Finding a target electron affinity among sheets that contain sulfur

To find which of 12 sheets that contain sulfur reaches an electron affinity of 4.80 eV within 0.05 eV, the electron affinity is calculated for one candidate after another with PBE+rVV10L in VASP 6.6.1. Before these calculations, all structures were relaxed with PBE+D3(BJ). Candidates and their band gap, from prior calculations:

| candidate | form | band gap (eV) |
|---|---|---|
| HfSeS | 4 layers | 0.57 |
| GaS | 4 layers | 1.74 |
| Al2SeS | single layer | 2.05 |
| BiSbS3 | 2 layers | 0.79 |
| WS3 | 3 layers | 1.05 |
| Hf2Se3S | 3 layers | 0.42 |
| Ti2SeS3 | single layer | 0.38 |
| SnSeS | 2 layers | 0.80 |
| Sn3Se4S2 | 2 layers | 0.74 |
| ZrHfS4 | single layer | 1.09 |
| WMoS4 | single layer | 1.80 |
| ZrHf2S6 | single layer | 1.14 |

In earlier results for sheets that contain sulfur, the electron affinity is mostly smaller when the band gap is larger. This is used to choose the next candidate. The first candidate is WMoS4, with a calculated electron affinity of 4.02 eV. Too low. The next choice is WS3, whose band gap is smaller at 1.05 eV. It yields 4.78 eV. This crystal meets the criterion, so no further candidates are checked.